**Matching a target volume per atom within a set of crystals that contain zinc**

Among 12 crystals that contain zinc, the goal is a volume per atom of 15.973 Å³, within 0.600 Å³. Candidates are calculated individually with rev-vdW-DF2 using CP2K 2026.2.

The mean atomic mass is already known for every candidate, as listed below.

```
candidate       structure  mean atomic mass (u)
ZnCdTeSe             Pmm2                 96.09
Zn2Cd2Te3Se           R3m                102.17
Mg2Zn3SeS4            R3m                 45.20
ZnS              wurtzite                 48.72
ZnCdHg2Te4           Pmm2                136.17
ZnCdSe2              P3m1                 83.93
ZnSnS2              P-6m2                 62.05
MgSc4ZnSe8          F-43m                 64.38
ZnAg3          Cu3Au type                 97.25
Mg2ZnAg           Heusler                 55.47
Zn3WN4             Pmn2_1                 54.50
LiZnP        half-Heusler                 34.43
```

To choose the next candidate, it helps that for crystals that contain zinc a higher mean atomic mass has mostly gone with a larger volume per atom in earlier results. First up is ZnCdHg2Te4, and its volume per atom is 34.674 Å³. This is too high. Going to a lower mean atomic mass leads to Mg2ZnAg, at 55.47 u, which gives 18.241 Å³. A linear estimate based on the last two results points to a mean atomic mass of around 44.33 u. I took Mg2Zn3SeS4, whose mean atomic mass of 45.20 u is closest, and got 22.006 Å³. Against the trend, Mg2Zn3SeS4 ends up further from the target. That means the mean atomic mass does not account for everything. Since the result is too high, I moved to a crystal with a lower mean atomic mass, namely LiZnP (34.43 u), which gives 15.791 Å³. So this is the one, and the search ends after four runs.